I wanted to find out which of 16 crystals of space group R-3m had a formation energy of −0.54 eV/atom, within 0.09 eV/atom. The candidates were calculated one at a time with LDA in VASP. Before the search began, the mean atomic mass of each candidate was known. It is given below.

```
candidate,mean atomic mass (u)
ZnAg3,97.25
Co3Ni2Si10,38.34
W3N2,115.91
Al5P2N3,23.89
YHfN2,73.85
In2AsP,83.88
Y2Sc3N5,38.27
LiAlSe2,47.97
La2ZnAg4Pb,122.73
ZnAu,131.18
Na2CdSe2O6,37.48
Zr2NiRuSi2,66.40
Ti2CN,30.44
Ge2SeS,64.07
Li6ZnCd,27.43
ZrWC2,74.77
```

Since earlier results for crystals of space group R-3m mostly paired a higher mean atomic mass with a higher formation energy, this was used to decide which candidate to try. First, LiAlSe2 was calculated, giving a formation energy of −1.07 eV/atom. Because the result was too low, the search turned to a higher mean atomic mass. YHfN2, with a mean atomic mass of 73.85 u, gave −2.22 eV/atom. For YHfN2, the result went the wrong way, against the rule of thumb. The mean atomic mass was therefore not the whole story, and the search continued. To bring the value up, a candidate with a higher mean atomic mass was needed. The choice was ZnAu, at 131.18 u, and its result was −0.14 eV/atom. A linear estimate based on the last two results gave a mean atomic mass of about 120.16 u. The closest remaining candidate, La2ZnAg4Pb at 122.73 u, gave −0.25 eV/atom. A linear estimate from the last two results placed the target at a mean atomic mass of about 100.45 u. The nearest candidate left was ZnAg3 (97.25 u), which gave −0.02 eV/atom. Against the rule of thumb, ZnAg3 took the result further from the target. The mean atomic mass was clearly not the only thing that counted, and the search went on. Since the result was above the target, I moved to a lower mean atomic mass and took ZrWC2 (74.77 u). This gave −0.50 eV/atom. This identified the crystal that had been sought, so no more candidates were checked.